Using the unnamed code at the r2SCAN level, I search for the biaxial strain in the (0001) plane that brings the density of HfRe2 (P6_3/mmc) to 17.70 g/cm³, with a tolerance of 0.02 g/cm³. Calculations were feasible at -0.75, 0, +0.75 and +1.5 % and at no other setting.

I start at +1.5 % and obtain 17.54 g/cm³. At this point my result was too low. It is known that stretching a crystal usually lowers its density, so the next setting I chose was 0 %, and it yielded 17.83 g/cm³. The last two runs, joined by a straight line, put the target at roughly +0.67 %. At +0.75 %, the nearest available setting, I find 17.69 g/cm³. This matches the target of 17.70 g/cm³ within the tolerance, so I stopped the search after three runs.